**Screening crystals that contain tin for a specified maximum zone-centre phonon frequency without LO shift**

Aim: to find which of 13 crystals that contain tin has a maximum zone-centre phonon frequency without LO shift of 335.8 cm⁻¹, within 10.0 cm⁻¹. The maximum zone-centre phonon frequency without LO shift is calculated with r2SCAN+D3(BJ) in VASP 6.6.1, one candidate at a time.

The candidates and their volume per atom, as obtained in earlier calculations, are set out below.

| candidate | structure | volume per atom (Å³) |
|---|---|---|
| SnPbBr6 | P312 | 35.9 |
| SnS2 | P6_3/mmc | 22.7 |
| Sn4TeS7 | P3m1 | 24.1 |
| SnSeS | P6_3mc | 24.5 |
| SnO2 | CdI2 type | 13.3 |
| SnSb7 | R3m | 30.2 |
| SnS2 | Ibam | 29.0 |
| SnS2 | P4_2/nmc | 25.9 |
| ZrSnTe4 | P-3m1 | 31.9 |
| CdSnO2 | P4mm | 16.7 |
| GeSn2Se6 | P-31m | 25.3 |
| SnS2 | P6_3mc | 22.9 |
| Al2CdSnO6 | P-3m1 | 11.5 |

Within crystals that contain tin, the volume per atom and the maximum zone-centre phonon frequency without LO shift have so far tended to move in opposite directions, those with a larger volume per atom mostly having a lower maximum zone-centre phonon frequency without LO shift. This informs the selection.

The first candidate is GeSn2Se6, and its maximum zone-centre phonon frequency without LO shift comes out at 267.3 cm⁻¹.

Since the value lies below the target, SnS2 (P6_3mc) is chosen for its smaller volume per atom of 22.9 Å³. Its result is 364.1 cm⁻¹.

Linear estimate from the last two results: a volume per atom of about 23.6 Å³. The closest candidate left is Sn4TeS7, at 24.1 Å³, which gives 329.9 cm⁻¹.

This is the crystal that was sought, and the search ends.